The aim is to identify which of 11 crystals that contain silicon has an effective hole mass of 1.479 mₑ, within 0.050 mₑ. The effective hole mass is calculated for one candidate at a time with PBE in FLEUR. The geometries were taken from an earlier relaxation with PBEsol. Earlier calculations provide the band gap for every candidate, as shown below.

| candidate | structure | band gap (eV) |
|---|---|---|
| ZnSiN2 | P3m1 | 0.782 |
| HfSiC2 | P3m1 | 1.233 |
| Si2SnPbO8 | Pmmm | 0.883 |
| TiSi2C3 | I-4m2 | 0.849 |
| Si5Sn | Imm2 | 0.321 |
| SiGe | P-3m1 | 0.467 |
| GeSiC2 | P-4m2 | 1.497 |
| SiSn3O8 | Immm | 1.478 |
| Si2Ge | Imma | 0.458 |
| Si3Ge | Pmn2_1 | 0.541 |
| Si3CO8 | C2/m | 3.102 |

For crystals that contain silicon, earlier results indicate that the effective hole mass is mostly larger where the band gap is larger. The candidates are chosen on this basis.

GeSiC2 was calculated first and yielded 0.413 mₑ. As the last result is too low, Si3CO8, with a larger band gap (3.102 eV), was calculated next and gave 1.489 mₑ. The result lies within the tolerance, and the crystal is taken as the one that was looked for.